Finding the share of Ga replaced by Al at which Ga6PN5 (Cm) reaches a target lattice parameter b

Which share of Ga replaced by Al gives Ga6PN5 (Cm) a lattice parameter b of 9.7407 Å? We accept results within 0.0100 Å. The calculations use VASP 6.6.1 with PBEsol. The choice is limited to 0, 33.3, 50, 83.3 and 100 %. A run at a setting in between is not possible.

The first run, at 0 %, gives 9.8957 Å. We started at an extreme setting. The value there is too high. This leaves settings on one side only. Next comes 50 %, with a result of 9.8040 Å. By a straight line through the last two runs, the target lies near 85 %. The nearest setting is 83.3 %. It yields 9.7423 Å. That is within the tolerance, so the search stops here.

The table below lists all runs in the order they were made.

| share replaced (%) | b (Å) |
|---|---|
| 0 | 9.8957 |
| 50 | 9.8040 |
| 83.3 | 9.7423 |